This search looks for the biaxial strain in the (0001) plane that brings the band gap of GeTe (R3m) to 1.39 eV, to within 0.01 eV, using B3LYP calculations in PySCF. Before these calculations, all structures had been relaxed with r2SCAN. Runs are available only at the following settings: -2, -1, 0, +1 and +2 %.

A first calculation at 0 % gives 1.31 eV.

Too low, but a single run cannot show which way to move. The second run, at +1 %, yields 1.37 eV.

The direction was right, the step too small. Continuing to +2 % gives 1.43 eV.

Between +1 % and +2 % the result passes the target of 1.39 eV, but both values stay outside the tolerance and no further setting is available. The best result is 1.37 eV, at +1 %. A straight line through the two results reaches the target at about +1.3 %.